Using UPET 0.3.1 and PET-OMat-S, we search for the biaxial strain in the (001) plane at which TiTa7C8 (Pmmm) reaches a density of 13.02 g/cm³ within 0.02 g/cm³. Calculations are available only at the following settings: -0.8, 0, +0.8 and +1.6 %.

A first calculation at 0 % returns 13.17 g/cm³.

Recall that stretching a crystal usually lowers its density. The value so far being too high, the next run takes +0.8 %, and the result is 13.03 g/cm³. That value lies close enough to the target of 13.02 g/cm³, and the search stops after two runs.